# Determination of the biaxial strain in the (0001) plane that yields a prescribed maximum zone-centre phonon frequency without LO shift in NaYAsBr (R3m)

The biaxial strain in the (0001) plane at which the maximum zone-centre phonon frequency without LO shift of NaYAsBr (R3m) reaches 214 cm⁻¹, within 1 cm⁻¹, is sought here by calculations with PET-OMAD-S in UPET 0.3.1. The settings considered here are restricted to -2, -1, 0, +1 and +2 %.

The first run, at 0 %, yields 207 cm⁻¹. As the value lies below the target and one run alone does not indicate the trend, +2 % is tried next, giving 194 cm⁻¹. From a straight line through the two most recent results, the target is expected at about -1.1 %. The run is made at -1 %, the nearest available setting, and gives 214 cm⁻¹. With this value, the target of 214 cm⁻¹ is met within the tolerance, so the search was ended after three runs.